# Target lattice parameter a for Mn2AlAg (P4/mmm) through adjustment of the share of Mn replaced by Cu

This section describes a search: at which share of Mn replaced by Cu does the lattice parameter a of Mn2AlAg (P4/mmm) come to 2.7018 Å, within 0.0020 Å? The calculations were done with LDA, using VASP. Keep in mind that calculations can be run only at 0, 6.25, 12.5 and 25 %, so the answer has to be one of these settings.

Our starting point is 25 %, which gives 2.7269 Å. Because the first run already sat at the end of the range and came out too high, every remaining setting lies on one side of it. We therefore continued with 12.5 % and obtained 2.7017 Å.

The result lies within the tolerance, which completes the search after two runs. Interpolation between the runs puts exactly 2.7018 Å at roughly 12.55 %.